Using LDA+SOC in GPAW, we went through 11 crystals that contain zinc one candidate at a time, looking for one with a band gap of 1.95 eV, within 0.06 eV. Before the calculations reported here, each structure was relaxed with PBEsol. For guidance we list the known mean atomic mass of each candidate:

```
candidate             mean atomic mass (u)
ZnBeTeSe (P3m1)                      70.24
Zn3CdS4 (Pm)                         54.60
MgZnCd2Se4 (Pm)                      78.80
ZnSe (zinc blende)                   72.18
HfZn2 (cubic Laves)                 103.08
Zn3Te2S (P3m1)                       80.57
ZnSiAs2 (I-42d)                      60.83
ZnS (P6_3mc)                         48.72
ZnSn3S4 (Pm-3m)                      68.72
ZnCdTeSe (P3m1)                      96.09
ZnSiAsP (I2_12_12_1)                 49.84
```

Among crystals that contain zinc, a higher mean atomic mass has mostly gone together with a smaller band gap in earlier results. This trend guides which candidate we try next.

1. First in line is HfZn2. Its band gap is 0.00 eV.
2. Being below the target, this calls for a candidate with a lower mean atomic mass. ZnSiAsP, at 49.84 u, gives 0.97 eV.
3. To bring the result up, we pick a crystal with a lower mean atomic mass, namely ZnS (48.72 u), and obtain 1.97 eV.

That result lies within the tolerance, which makes this crystal the one sought. The search took three runs in total.